For LiV4BiO12 (P-1), we search for the pressure that gives a lattice parameter b of 6.53 Å within 0.02 Å. The calculations use LDA+U in SIESTA 5.4.2. Only the settings 0, 2.5, 5, 7.5 and 10 GPa are open to calculation.

We start at 0 GPa and obtain 6.71 Å. The current result is too high. It is known that pressure usually shortens the lattice parameters. The search accordingly steps to 5 GPa, where the value becomes 6.53 Å. The value falls within the tolerance, and the search concludes here.